The task is to find, among 10 crystals of space group I4_1md, one whose maximum zone-centre phonon frequency without LO shift is 576 cm⁻¹, within 20 cm⁻¹. Candidates are calculated one after another with PBE in GPAW 26.7.0. The table below lists the volume per atom for each candidate, taken from earlier calculations.

```
candidate	volume per atom (Å³)
TaP	15.9
Ba2O3	19.6
NbBi	23.2
TiSiO4	9.4
MoP	14.6
WP	14.7
NbN	10.9
SnSiO4	10.3
NbP	16.0
TaAs	17.6
```

Earlier results for crystals of space group I4_1md point to a trend. A larger volume per atom mostly comes with a lower maximum zone-centre phonon frequency without LO shift, so we pick candidates accordingly.

Candidate one: SnSiO4. Result: 828 cm⁻¹.

That result is too high, so a crystal with a larger volume per atom comes next: WP, whose volume per atom is 14.7 Å³. It gives 440 cm⁻¹.

Drawing a straight line through the two latest results gives a volume per atom of about 13.2 Å³. We take MoP, at 14.6 Å³ the closest of those left, and get 426 cm⁻¹.

Contrary to the rule of thumb, MoP takes us further from the target. The volume per atom is clearly not the only factor, and we continue. Because the result is too low, NbN is calculated next. Its volume per atom of 10.9 Å³ is smaller, and it yields 574 cm⁻¹.

The result is close enough to 576 cm⁻¹, so we have found the crystal we were after.